# Matching a set maximum zone-centre phonon frequency without LO shift within crystals of space group P6_3/mmc

Question: which of 11 crystals of space group P6_3/mmc has a maximum zone-centre phonon frequency without LO shift of 1333.1 cm⁻¹, within 40.0 cm⁻¹? We calculate the maximum zone-centre phonon frequency without LO shift with PBEsol in VASP 6.6.1, one candidate at a time.

Known volumes per atom of the candidates, from earlier calculations:

```
candidate  volume per atom (Å³)
BaAuAs                     26.5
KAuTe                      30.7
C                           5.6
Li2AgP                     15.1
GaInO3                     11.6
YAuO2                      16.2
MgAgBO3                    10.5
Au                         17.0
Ti3GeC2                    12.0
Li2CuAs                    14.6
Ni3Sb                      12.4
```

In earlier results for crystals of space group P6_3/mmc, volume per atom and maximum zone-centre phonon frequency without LO shift mostly move in opposite directions: a larger volume per atom, a lower maximum zone-centre phonon frequency without LO shift. That tells us where to look.

First candidate: MgAgBO3. Its maximum zone-centre phonon frequency without LO shift comes out at 1220.7 cm⁻¹.

Too low. So next a crystal with a smaller volume per atom: C, whose volume per atom is 5.6 Å³. It gives 1317.6 cm⁻¹.

This is the crystal that was sought, with a value matching 1333.1 cm⁻¹.